Calculations with PBE in VASP 6.6.1 are used to locate the biaxial strain in the (11-20) plane at which the density of AlIn3O6 (R3) equals 6.613 g/cm³ to within 0.010 g/cm³. Runs are available only at -2.4, -1.6, -0.8 and 0 %.

A first calculation at 0 % yields 6.485 g/cm³.

Because stretching a crystal usually lowers its density, a value that is too low calls for a move toward -1.6 %. That run gives 6.611 g/cm³. This is within the tolerance, and the search ends.